Reaching a set electronic permittivity in GaN (wurtzite) by varying the biaxial strain in the (0001) plane

Which biaxial strain in the (0001) plane puts the electronic permittivity of GaN (wurtzite) at 5.819, within 0.010? Calculations with PBEsol in VASP settle it. Runs are only available at -1.5, -0.75, 0, +0.75 and +1.5 %.

A first run at -0.75 % gives 5.794.

That is too low, and one run doesn't tell which way to go, so I tried 0 %: 5.847.

-0.75 % and 0 % sit next to each other and their results straddle 5.819, but both fall outside the tolerance. The nearer one is -0.75 %, at 5.794. A linear estimate between them gives roughly -0.40 %.